# Searching crystals that contain niobium for a given maximum zone-centre phonon frequency without LO shift

This section looks for one among 12 crystals that contain niobium with a maximum zone-centre phonon frequency without LO shift of 861 cm⁻¹, within 20 cm⁻¹. Candidates are calculated one at a time with MACE-MPA-0 in MACE.

The table below lists the mean nearest-neighbour distance of each candidate. These values come from earlier calculations.

```
candidate          mean nearest-neighbour distance (Å)
ZrNbSi2O8 (P-4m2)                               1.8763
Nb2VCN2 (P-6m2)                                 2.1730
NbAsO4 (Cmmm)                                   2.0421
Zr2Hf4NbN7 (C2/m)                               2.2299
NbAu (P4/mmm)                                   2.8380
ZrNb3O8 (Pmmm)                                  2.0554
LaNbO4 (P-4m2)                                  2.2069
MgNb2O6 (P-42_1m)                               1.9511
Na2NbAgO4 (P-6m2)                               2.0777
NbWMoC3 (P3m1)                                  2.1659
TaNb (P4/nmm)                                   2.8734
NbN (WC type)                                   2.2341
```

Earlier work on crystals that contain niobium gives a rule. A larger mean nearest-neighbour distance mostly means a lower maximum zone-centre phonon frequency without LO shift. The search follows this rule.

First, LaNbO4 is calculated. The result is 618 cm⁻¹. This falls short of the target. The next crystal, MgNb2O6, has a smaller mean nearest-neighbour distance of 1.9511 Å. Its result is 853 cm⁻¹. That matches the target. No further crystal needs to be checked.